Finding the pressure that gives HfSnO4 (Cmmm) the mean nearest-neighbour distance we want

You wanted to know at which pressure HfSnO4 (Cmmm) has a mean nearest-neighbour distance of 2.0665 Å, to within 0.0010 Å. I ran PET-OMat-S in UPET 0.3.1 at several settings to find out. Only 0, 2.5, 5 and 7.5 GPa are available as settings for these runs.

The run at 0 GPa came first, with 2.0922 Å. With the current value too high, and given that pressure usually brings the atoms closer together, the sensible next step was 5 GPa. It produced 2.0762 Å. Going by a straight line through the last two points, about 8.0 GPa should hit the target. The nearest setting, 7.5 GPa, gave 2.0662 Å. That was close enough, so the search ended after three runs.